**Which of the crystals of space group I-42d has the wanted band gap?**

Using LDA in VASP, I calculate the band gap of one candidate at a time until one of 11 crystals of space group I-42d reaches 1.046 eV, within 0.100 eV.

Earlier calculations give the volume per atom of each candidate, listed in the table below.

```
candidate	volume per atom (Å³)
AuBS2	15.31
AlCuTe2	26.28
Hf2GeN4	12.28
ZnGeP2	19.27
AlAgTe2	29.15
CdPbAs2	28.87
HfSi2N4	10.10
ZnSnSb2	30.24
BeSiN2	8.18
CuPN2	9.25
CdGeAs2	24.51
```

Earlier results on crystals of space group I-42d link a larger volume per atom to a smaller band gap in most cases, and I rely on that when picking candidates.

First I calculate Hf2GeN4, which gives 1.451 eV. That is too high, so I turn to a crystal with a larger volume per atom: AuBS2, whose volume per atom is 15.31 Å³. It gives 1.554 eV. The result for AuBS2 moved away from the target, against the rule of thumb, so the volume per atom is not all that counts. I carry on with the search. Since the value is too high, I choose a crystal with a larger volume per atom, namely ZnGeP2 at 19.27 Å³. Its result is 1.024 eV. The result for ZnGeP2, 1.024 eV, lies within the tolerance, so I stop here.